Among 12 crystals that contain lanthanum, the search looks for one with a formation energy of −1.06 eV/atom (within 0.10 eV/atom). Each candidate is calculated separately with r2SCAN in the unnamed plane-wave code.

For each candidate, the volume per atom is already known from previous calculations. These values are listed below.

| candidate | structure | volume per atom (Å³) |
|---|---|---|
| LaMg3 | Fm-3m | 26.37 |
| LaAlO3 | cubic perovskite | 10.86 |
| LaScO3 | C2/m | 14.55 |
| La2TiRuO6 | P4/mmm | 12.31 |
| LaAl2AsO6 | R32 | 10.43 |
| LaSb2 | Cmce | 31.17 |
| BaLaTi2O6 | Fm-3m | 12.45 |
| La3LuO6 | Cm | 15.57 |
| LaCl3 | Fm-3m | 22.51 |
| LaScTa2Se8 | Cm | 28.15 |
| LaAg2BiSe2O2 | P4mm | 19.61 |
| RbLaSeO | Pmm2 | 32.15 |

For crystals that contain lanthanum, the volume per atom and the formation energy have mostly risen together in earlier results. Those with a larger volume per atom tend to have a higher formation energy, and this guides the choice.

The search begins with LaScTa2Se8, which gives −1.19 eV/atom.

To bring the result up, the search picks a crystal with a larger volume per atom: LaSb2 (31.17 Å³). It gives −1.03 eV/atom.

The search stops here, since this crystal is the one that was looked for.